The aim is to find, among 13 crystals that contain tin, a crystal whose mean nearest-neighbour distance is 2.139 Å within 0.040 Å. We use rev-vdW-DF2 in VASP 6.6.1 and calculate one candidate at a time.

Below, each candidate is shown with its mean atomic mass, which is known beforehand.

| candidate | structure | mean atomic mass (u) |
|---|---|---|
| Ta4Ge3Sn2C3 | P3m1 | 101.26 |
| CoAuSn4 | C2/m | 121.79 |
| Nb3Ni3Si2GeSn | Pm | 70.23 |
| SnPbTeSe | P4/nmm | 133.12 |
| HfSn2Se3S3 | P3m1 | 83.22 |
| Sn2Sb2Te4S | P-3m1 | 113.71 |
| WSnTe3Se | P3m1 | 127.39 |
| ZnCd2Sn3O6 | P4mm | 61.86 |
| Ge3SnSe4 | P2_1/m | 81.56 |
| MnSn | P2_13 | 86.82 |
| SnPb7Se6S2 | Pm | 131.69 |
| ZnCdSnO3 | P4mm | 57.42 |
| Sn2S3O12 | R-3 | 30.92 |

For crystals that contain tin, earlier results suggest that the mean atomic mass and the mean nearest-neighbour distance tend to rise together. That helps in choosing which candidate to try.

For Ge3SnSe4, the first candidate, the mean nearest-neighbour distance is 2.668 Å.

Too high, so we pick a lower mean atomic mass. For Sn2S3O12, with 30.92 u, we get 1.571 Å.

A straight line through the last two points reaches the target at a mean atomic mass near 57.14 u. The best match left is ZnCdSnO3, with a mean atomic mass of 57.42 u, which gives 2.135 Å.

This crystal meets the target of 2.139 Å, so the search stops after three runs.